Finding the biaxial strain in the (0001) plane that gives LiAsO3 (R-3) a wanted density

Using PBEsol in SIESTA, the density of LiAsO3 (R-3) is calculated at several values of the biaxial strain in the (0001) plane until it comes to 4.450 g/cm³, within 0.010 g/cm³. Possible runs are restricted to the settings -1.6, -0.8, 0, +0.8 and +1.6 %.

Run 1 is at 0 %. It gives 4.385 g/cm³. Current value: too low. Because stretching a crystal usually lowers its density, the search moves toward -0.8 %. Result: 4.444 g/cm³. That is close enough to the target 4.450 g/cm³, and the search ends after two runs.